### Finding the share of Ag replaced by Li that gives AlAgTe2 (P3m1) the wanted density

Goal: a density of 6.33 g/cm³ for AlAgTe2 (P3m1), within 0.08 g/cm³, by tuning the share of Ag replaced by Li. Calculations: LC-ωPBE in VASP 6.6.1. Runs are possible at 0, 33.3, 66.7 and 100 % and at no other setting.

The first run, at 100 %, gives 4.77 g/cm³. My starting point was already at the end of the range, and the result there was too low. That leaves only one direction to go, so the next run was 33.3 %, which gave 5.81 g/cm³.

Right direction, not far enough. Next is 0 %, further on, which gives 6.34 g/cm³. Close enough to 6.33 g/cm³. Search done.